The aim is to find the share of Pt replaced by Ir at which the density of states near the Fermi level of PdPtGe (Pm) reaches 0.368 states/eV per atom, within 0.020 states/eV per atom. Calculations with vdW-DF-C09 in SIESTA are used to answer this. Runs can be performed at 0, 33.3, 66.7 and 100 %, and at no settings in between.

At 66.7 %, the first calculation gives a value of 0.523 states/eV per atom. The result exceeds the target, and one run is not enough to tell which way to go. At 0 %, the second run yields 0.237 states/eV per atom. A linear estimate from the last two results places the target near 31 %, so the next run is at 33.3 %, the closest available setting. It yields 0.376 states/eV per atom. This is within the tolerance of the target, so the search ends here.